Screening crystals that contain tellurium by band gap

We searched 11 crystals that contain tellurium for one with a band gap of 5.270 eV, within 0.100 eV, computing the band gap of each candidate in turn with G0W0@PBE in VASP 6.6.1. The crystal structures had been relaxed beforehand with r2SCAN.

The mean atomic mass, already known for every candidate, is listed below.

<table>
<tr><th>candidate</th><th>structure</th><th>mean atomic mass (u)</th></tr>
<tr><td>K2Te</td><td>antifluorite</td><td>69</td></tr>
<tr><td>LiInTe2</td><td>I-42d</td><td>94</td></tr>
<tr><td>Pb2TeSe</td><td>P4/mmm</td><td>155</td></tr>
<tr><td>ScAgTeS</td><td>Pmm2</td><td>78</td></tr>
<tr><td>Cs2TeCl6</td><td>Fm-3m</td><td>67</td></tr>
<tr><td>Ge6Te5Se</td><td>Cm</td><td>96</td></tr>
<tr><td>PbTe</td><td>P6_3/mmc</td><td>167</td></tr>
<tr><td>Rb2TeBr6</td><td>Fm-3m</td><td>86</td></tr>
<tr><td>Li2ZrTeO6</td><td>R3</td><td>33</td></tr>
<tr><td>YAgTeS</td><td>Pmm2</td><td>89</td></tr>
<tr><td>BaTe</td><td>rock salt</td><td>132</td></tr>
</table>

The choice is guided by earlier results for crystals that contain tellurium, in which a higher mean atomic mass mostly came with a smaller band gap. The first candidate is LiInTe2, whose band gap comes out as 2.325 eV. This is too low, so we turned to a crystal with a lower mean atomic mass: Li2ZrTeO6, whose mean atomic mass is 33 u, gives 5.280 eV. This is within the tolerance, so the crystal sought has been found after two runs.